The target was a maximum gap near the Fermi level of 0.7 eV, within 0.1 eV, and the candidates were 8 point defects in crystals that contain germanium. I calculated them one at a time with optB88-vdW in CP2K.

Values of change in volume per atom for all candidates were available from earlier calculations, as follows:

\begin{tabular}{lrrr}
\hline
candidate & crystal structure & defect & change in volume (\%) \\
\hline
Mg2GeSnO6 & R3 & In-doped, cell of 40 atoms & 3.2 \\
ScGe2SbTe5 & P3m1 & 5\% Bi & 0.7 \\
Si7Ge3 & Imm2 & 16.7\% As & -0.3 \\
GeSnO4 & Cmmm & Si-doped, cell of 24 atoms & -2.3 \\
HfTiGe2O8 & Pmm2 & 6.25\% Cl & 3.2 \\
SiGe2 & C2/m & B-doped, cell of 24 atoms & -4.1 \\
Si5Ge & C2/m & Sb-doped, cell of 24 atoms & 1.7 \\
GeSb2Se4 & R3m & Sn-doped, cell of 28 atoms & -0.5 \\
\hline
\end{tabular}

Among point defects in crystals that contain germanium, earlier results showed change in volume per atom and maximum gap near the Fermi level mostly rising together: a larger change in volume per atom usually meant a larger maximum gap near the Fermi level. This guided the choice.

First I calculated ScGe2SbTe5 with 5% Bi. Its maximum gap near the Fermi level was 0.4 eV.

Too low, so I moved to a larger change in volume per atom and tried Sb-doped Si5Ge, whose change in volume per atom is 1.7 %. The result was 0.7 eV.

The result was within the tolerance, so the search among the crystals ended here after two runs.